Minimum direct gap as the selection criterion among crystals that contain silicon

Among 11 crystals that contain silicon, one with a minimum direct gap of 1.96 eV, within 0.20 eV, was sought. Candidates were calculated one after another with PBE0 in VASP 6.6.1. The geometries came from an earlier relaxation with PBE.

Known values of the mean atomic mass for the candidates were as follows.

```
candidate	mean atomic mass (u)
Si5Sn3 (C2/c)	62
Zr2SiGeO8 (Cmm2)	34
HfSiO4 (Cmmm)	45
Hf2PdPtSiGe (Pmm2)	127
TiSiC2 (P6_3mc)	25
HfSi2O6 (C222)	37
Ti2PdPtSiGe (Pmm2)	83
Si2GeO6 (C2)	25
Si6GeSn (R3m)	45
SnSiO4 (I4_1md)	35
Li2Ga2SiGe3O12 (P1)	30
```

For crystals that contain silicon, earlier results indicated that the minimum direct gap was mostly smaller when the mean atomic mass was higher. Candidates were picked on that basis.

The first candidate was Si2GeO6, with a calculated minimum direct gap of 7.45 eV. Above target, so the search moved to a higher mean atomic mass: Ti2PdPtSiGe (83 u) gave 2.00 eV. It matched 1.96 eV within the tolerance, which identified it as the crystal looked for. The search took two runs.